### Tuning the volume per atom of VGaCu4Se8 (C2) by adjusting the biaxial strain in the (100) plane

Calculations with rev-vdW-DF2, run in CP2K 2026.2, are used to find the biaxial strain in the (100) plane that brings the volume per atom of VGaCu4Se8 (C2) to 22.657 Å³, allowing 0.010 Å³ either way. The calculations can only be run at a fixed set of settings, however: -0.5, 0, +0.5 and +1 %.

A first calculation at 0 % comes out at 22.532 Å³.

So far the value is too low. Since stretching a crystal usually gives it more volume, the next setting to try is +0.5 %, which gives 22.594 Å³.

A straight line through the last two runs reaches the target at about +1.01 %. The nearest available setting is +1 %, which gives 22.658 Å³.

The result is within the tolerance, so the search finishes after three runs.